Goal: one of 11 crystals that contain silicon with a band gap of 1.594 eV, within 0.100 eV. Candidates are calculated singly with PBE in GPAW with local orbitals. The candidates and their known mean atomic mass are as follows.

\begin{tabular}{lrr}
\hline
candidate & structure & mean atomic mass (u) \\
\hline
Si3GeO8 & Immm & 24 \\
SnSiO4 & I4\_1/a & 35 \\
In2Cd3SiO8 & Cm & 52 \\
Pt4Si3Ge & Pm & 117 \\
HfPtSi2 & Pmn2\_1 & 107 \\
Si10GeSn8C & P1 & 66 \\
SiGeN2O & P2\_1 & 29 \\
SiC & wurtzite & 20 \\
TaSi3SnC3 & Pmm2 & 52 \\
TiSiCO6 & P2 & 20 \\
CoCuSi2 & Pmn2\_1 & 45 \\
\hline
\end{tabular}

Earlier results for crystals that contain silicon show that those with a higher mean atomic mass mostly have a smaller value of band gap. I use this to choose the next candidate. The first candidate is TiSiCO6, with a band gap of 3.510 eV. That is too high, so I take a crystal with a higher mean atomic mass next: Si10GeSn8C, whose mean atomic mass is 66 u. It gives 0.000 eV. The straight line through the last two results crosses the target at a mean atomic mass near 45 u. The nearest candidate still open is CoCuSi2, with 45 u, and its result is 0.000 eV. Below the target. A crystal with a lower mean atomic mass comes next, Si3GeO8 with 24 u, giving 3.305 eV. A straight line through the last two results puts the target at a mean atomic mass of about 35 u. Of the candidates left, SnSiO4 comes nearest, with 35 u, and it gives 1.569 eV. This is the crystal I was looking for, so the search ends here.